Setting the band gap of In2SbP (P3m1) through control of thickness of a film with (11-20) faces

The aim is to find the thickness of a film with (11-20) faces that brings the band gap of In2SbP (P3m1) to 1.65 eV within 0.07 eV, using PBE calculations performed in the unnamed plane-wave code. The available runs are restricted to the settings 4.4, 8.9, 13.3 and 17.8 Å.

A first calculation at 17.8 Å gives 0.22 eV. Because the initial run was made at the extreme setting and its value was too low, the search could continue in one direction only. At 13.3 Å the value is 0.48 eV. The last step moved in the right direction but not far enough. The next run, at 8.9 Å, goes further and gives 0.98 eV. Since the last step did not go far enough, the setting is advanced to 4.4 Å, which yields 1.64 eV. The value is within the tolerance of the target, so the search stops here, after four runs in total.